**Choice of the pressure for a prescribed band gap of Li2La2Ti3O10 (I4/mmm)**

We determine the pressure at which the band gap of Li2La2Ti3O10 (I4/mmm) reaches 2.178 eV within 0.020 eV, using PBEsol+U calculations in VASP 6.6.1. Input structures were relaxed with PBEsol in a separate step. Calculations are available only at the following settings: 0, 4, 8, 12 and 16 GPa.

Starting at 0 GPa, the calculation returns 2.648 eV. An extreme setting was tried first. Its result was too high, which leaves only the settings on one side of it. Of these, 4 GPa is run next and gives 2.572 eV. The target is not yet reached, though the direction is correct. At 8 GPa the result is 2.441 eV. A straight line through the last two runs reaches the target at about 16.0 GPa. The nearest available setting, 16 GPa, gives 2.183 eV. With this result inside the tolerance, the search concludes after four runs.